We want the share of Zn replaced by Mg at which the density of Zn3HgSe2S2 (Amm2) reaches 5.4 g/cm³, within 0.1 g/cm³. PBEsol calculations in VASP 6.6.1 answer this. Only a fixed set of settings is available: 0, 33.3, 66.7, 83.3 and 100 %.

We begin with 33.3 %. This gives 5.2 g/cm³. This is below the target. We do not yet know the direction, so a second run at 66.7 % follows. It yields 4.6 g/cm³. The value moves away from the target. We go the other way, to 0 %. The result is 5.8 g/cm³. We find no suitable setting. The target of 5.4 g/cm³ falls between the results for the neighbouring settings 0 % and 33.3 %. Both lie outside the tolerance. Of the two, 33.3 % comes closest with 5.2 g/cm³. Interpolating in a straight line, we estimate the target at about 22 %.